Finding a crystal with a given maximum atomic spin moment among crystals of space group Pm that contain iridium

We have 8 crystals of space group Pm that contain iridium. We look for one with a maximum atomic spin moment of 0.222 μB, within 0.030 μB. Each candidate is calculated separately with PBEsol, using VASP 6.6.1. Each candidate's density of states near the Fermi level is known from earlier calculations and is shown in the table.

```
candidate     DOS within 0.2 eV of the Fermi level (states/eV per atom)
Co3IrSi3Ge                                                         0.46
MnAl5Co2PtIr                                                       0.43
Al5CoCuIrRu2                                                       0.32
Al5CoNi2CuIr                                                       0.37
Co3IrSi4                                                           0.43
Al5CoCuPt2Ir                                                       0.33
ZrIrMo2Si4                                                         0.67
CoIr5Si2Ge                                                         0.78
```

Among crystals of space group Pm that contain iridium, a higher density of states near the Fermi level mostly goes with a larger maximum atomic spin moment. This is known from earlier results, and it guides our choice. Start with ZrIrMo2Si4. Its maximum atomic spin moment is 0.383 μB. The value is above the target. The next candidate should have a lower density of states near the Fermi level. We take Co3IrSi3Ge, whose density of states near the Fermi level is 0.46 states/eV per atom. The result is 0.321 μB. The result lies above the target. So we turn to MnAl5Co2PtIr, which has a lower density of states near the Fermi level of 0.43 states/eV per atom. Its value is 1.064 μB. For MnAl5Co2PtIr the value moved the wrong way. The rule of thumb fails here. The density of states near the Fermi level alone does not decide the result. We continue. We are too high. A crystal with a lower density of states near the Fermi level should help. Al5CoCuIrRu2 has 0.32 states/eV per atom and gives 0.194 μB. This is the crystal sought. We found it after four runs.